r2SCAN calculations in VASP 6.6.1 are used to identify, among 13 crystals that contain selenium, a crystal whose density equals 6.09 g/cm³ within 0.08 g/cm³. One candidate is calculated at a time. The mean atomic mass of each candidate, known beforehand, is listed below.

| candidate | mean atomic mass (u) |
|---|---|
| Mg4Ga2Ag2Se3S5 (P1) | 53 |
| LaYSe2 (P4/mmm) | 96 |
| BeCu2SnSe4 (I-4) | 71 |
| ZrHfSe4 (I-4m2) | 98 |
| TaNbSe8 (P422) | 91 |
| NaSc2AgTe2Se2 (P4/mmm) | 79 |
| ZnBeSe2 (I-42d) | 58 |
| Hg5PbSe3S3 (Cm) | 129 |
| Zn6Te4SeS (C222) | 84 |
| Mg2HgSe2S (Cmc2_1) | 73 |
| Ge6Sn2TeSe7 (Pm) | 85 |
| Zr3HfSe2S6 (C2) | 67 |
| Ge4TeSe3 (Cmmm) | 82 |

Among crystals that contain selenium, a higher density has mostly been found together with a higher mean atomic mass in earlier work. The selection is guided accordingly. Calculation of the first candidate, Zn6Te4SeS, gives 5.41 g/cm³. A higher mean atomic mass is sought next because the value is too low, and ZrHfSe4, with a mean atomic mass of 98 u, gives 6.06 g/cm³. ZrHfSe4 meets the target of 6.09 g/cm³ with 6.06 g/cm³, after two runs.